### Finding a crystal of chosen minimum direct gap among crystals of space group P4mm

Calculations with r2SCAN in GPAW are run on one candidate at a time to find which of 12 crystals of space group P4mm has a minimum direct gap of 2.94 eV, within 0.10 eV. Earlier calculations give the following formation energy for each candidate.

```
candidate,formation energy (eV/atom)
Na2Cu2TeSe,-0.6408
HfTiPb2O6,-2.6369
MgTiO3,-2.9693
CaHfPb2O6,-2.2574
Y2ScInN4,-1.4702
Sr2ZrHfO6,-3.5847
Li2Cu2TeSe,-0.6650
NaZr2BiO6,-2.7705
SrCaZr2O6,-3.5099
ZrHfSn2O6,-2.6132
ZrHfPb2O6,-2.7270
YCd2PC,-0.1258
```

Earlier results suggest that, within crystals of space group P4mm, the minimum direct gap is mostly smaller where the formation energy is higher. This informs the next choice.

Starting with Li2Cu2TeSe, the calculated minimum direct gap is 1.21 eV.

Below target. Next is CaHfPb2O6, whose formation energy is lower, at -2.2574 eV/atom. It returns 2.23 eV.

Drawing a straight line through the last two points gives a formation energy of roughly -3.3658 eV/atom. Nearest among the rest is SrCaZr2O6 (-3.5099 eV/atom), yielding 4.17 eV.

By a linear estimate, the target corresponds to a formation energy of about -2.7158 eV/atom. Of the remaining candidates, ZrHfPb2O6 is closest at -2.7270 eV/atom. Its result is 2.92 eV.

The result is close enough to the target, and the search among crystals stops here.